Among 13 crystals that contain rhenium, which reaches a Young's modulus of 203.62 GPa to within 10.00 GPa? Calculations with the unnamed plane-wave code at the r2SCAN level, one crystal at a time, decide it. From earlier calculations, the candidates have the following mean nearest-neighbour distances:

```
candidate                  mean nearest-neighbour distance (Å)
Mn2CdReGe2 (Cccm)                                       2.5842
ReGe2 (C2/m)                                            2.5434
ReW3 (P4_2/mmc)                                         2.5813
NbRe2 (CdI2 type)                                       2.7224
LiReO4 (Fd-3m)                                          1.7780
Ba2LiReO6 (Fm-3m)                                       2.1096
CrReO4 (P-43m)                                          1.8050
LiRePb2O6 (Fm-3m)                                       2.0815
Ta2Re3 (R-3m)                                           2.7298
CdRe3Ge2 (P6/mmm)                                       2.6259
ReGe2 (I4/mmm)                                          2.6829
Re2SiGe (P2_1)                                          2.4205
HgReO3 (cubic perovskite)                               2.1187
```

Earlier results for crystals that contain rhenium show that those with a larger mean nearest-neighbour distance mostly have a higher Young's modulus, which guides the choice.

For Ta2Re3, the first candidate, the result is 402.57 GPa. Too high. Next is HgReO3, with the smaller mean nearest-neighbour distance of 2.1187 Å, giving 210.25 GPa. The target, 203.62 GPa, is met within tolerance, so the search ends with this crystal after two runs.